Here the biaxial strain in the (010) plane serves as the setting to be tuned. The goal is a mean nearest-neighbour distance of 2.7885 Å for Sn2AsBr (Pmn2_1), within 0.0003 Å, as calculated with rev-vdW-DF2 in VASP. The calculations are available only at the following settings: -2, -1, 0, +1 and +2 %.

Starting at 0 %, the calculation returns 2.7870 Å. It is known that stretching a crystal usually moves its atoms apart. With the current value too low, this fixes the side on which the next setting lies. The run at +1 % gave 2.7876 Å. Drawing a straight line through the last two points places the target near +2.5 %. At +2 %, the nearest setting, the result is 2.7884 Å. The target was 2.7885 Å, and this result lies within the tolerance. The search therefore ends.